At what biaxial strain in the (10-10) plane does Hf4TaC5 (R-3m) reach a volume per atom of 11.92 Å³, to within 0.03 Å³? I run PBEsol calculations in VASP to answer that. The available runs cover -1, 0, +1 and +2 %, with nothing in between.

The first run, at +2 %, gives 12.29 Å³.

At this point the result is too high, and stretching a crystal usually gives it more volume. That points to +1 %, and the run there gives 12.11 Å³.

The linear estimate from the last two runs puts the target at about -0.1 %. At 0 %, the closest setting I can use, the value is 11.93 Å³.

That result is close enough to 11.92 Å³, and the search ends after three runs.